A survey of films that contain niobium for a chosen work function

The aim is to identify one of 9 films that contain niobium with a work function of 3.90 eV, accurate to 0.04 eV, and r2SCAN calculations in VASP are carried out candidate by candidate.

As a starting point, the mean nearest-neighbour distance of every candidate is available from earlier calculations, and these values are given in the following table.

| candidate | crystal structure | film | mean nearest-neighbour distance (Å) |
|---|---|---|---|
| NbAlRu2(110) | P4/mmm | 4.4 Å | 2.57 |
| TiNbAl2Ru(110) | I4mm | 4.3 Å | 2.57 |
| TaNbN2(010) | Pmm2 | 13.2 Å | 2.18 |
| TaNbCN(11-20) | P3m1 | 9.0 Å | 2.12 |
| NbAlN2(11-20) | R-3m | 8.7 Å | 1.99 |
| NbP(110) | I4_1md | 7.0 Å | 2.46 |
| NbO(110) | Pm-3m | 6.9 Å | 1.99 |
| NbVCO(11-20) | R3m | 7.6 Å | 1.99 |
| TaNbC(11-20) | P3m1 | 6.2 Å | 2.11 |

Since earlier results for films that contain niobium show that those with a larger mean nearest-neighbour distance mostly have a larger work function, the mean nearest-neighbour distance of each candidate offered a guide to where its work function would lie.

1. Beginning with NbO(110), one obtains a work function of 2.93 eV.
2. Too low a result leads next to NbP(110), whose mean nearest-neighbour distance of 2.46 Å is larger, and the calculation gives 3.90 eV.

The crystal thus satisfies the requirement, and the search concluded after two runs.